At which biaxial strain in the (001) plane does the in-plane stress of K2AuAs (Cmcm) reach -1.030 GPa, within 0.090 GPa? Calculations with PBE in SIESTA 5.4.2 answer this question. At present, runs can be set up at -2, -1, +1 and +2 % only.

A first run at -1 % results in -0.479 GPa.
Because more stretching needs more tensile stress, a value that is too high calls for a move toward -2 %. The run there gives -1.002 GPa.
The target of -1.030 GPa is met within the tolerance, and no further runs are needed.